The question is at which biaxial strain in the (100) plane the density of IrWO4 (Cmmm) reaches 11.35 g/cm³, within 0.02 g/cm³. Calculations with LDA in SIESTA provide the answer. Calculations are available only at -1, -0.5, 0, +0.5 and +1 %, so the search is confined to these settings.

At 0 %, the initial run yields 11.43 g/cm³.

It is known that stretching a crystal usually lowers its density. As the result so far was too high, the search continued with +1 %, yielding 11.26 g/cm³.

According to a linear estimate from the last two runs, the target lies near +0.47 %. At +0.5 %, the nearest setting available, the calculation yields 11.34 g/cm³.

This lies within the tolerance, and the search ended there.